Tuning the in-plane stress of PdPtSi2 (Pmn2_1) by biaxial strain in the (001) plane

Target: an in-plane stress of 2.895 GPa for PdPtSi2 (Pmn2_1), within 0.300 GPa. Parameter: biaxial strain in the (001) plane. Method: PET-OMat-S in UPET. Only the settings -1.6, -0.8, +0.8 and +1.6 % can be run.

At +0.8 %, the calculated value is 1.903 GPa.

So far the value is too low. It is known that more stretching needs more tensile stress. The next setting is therefore +1.6 %, which gives 3.620 GPa.

No setting satisfies the tolerance. The neighbouring settings +0.8 % and +1.6 % bracket the target of 2.895 GPa, and of these +1.6 % comes closest, with 3.620 GPa. Interpolating linearly between them places 2.895 GPa at about +1.26 %.